Which of 10 crystals that contain carbon has a density of 7.78 g/cm³, within 0.40 g/cm³? The density is calculated for one candidate at a time with LDA in SIESTA 5.4.2.

Known beforehand is the mean atomic mass of every candidate:

```
candidate         mean atomic mass (u)
ZrVC2 (P4/mmm)                    41.5
SiSnC2 (R3m)                      42.7
TiNbSiC (R3m)                     45.2
Ti2V2CN (I-4m2)                   37.3
Mo2SiC (P-6m2)                    58.0
Ca3CS (Pm-3m)                     32.9
TaWCN (P3m1)                      97.7
Ti2Mo2CN (I-4m2)                  52.3
HfTa2MoC4 (R3m)                   85.5
SiC3 (Fmm2)                       16.0
```

The candidates are crystals that contain carbon. In earlier results for such crystals, a higher mean atomic mass mostly went with a higher density. This rule guides the search.

First comes HfTa2MoC4, with a density of 13.13 g/cm³. That is too high. The next candidate has a lower mean atomic mass. It is Mo2SiC, at 58.0 u, and it gives 7.94 g/cm³. This crystal meets the target of 7.78 g/cm³. The search stops here.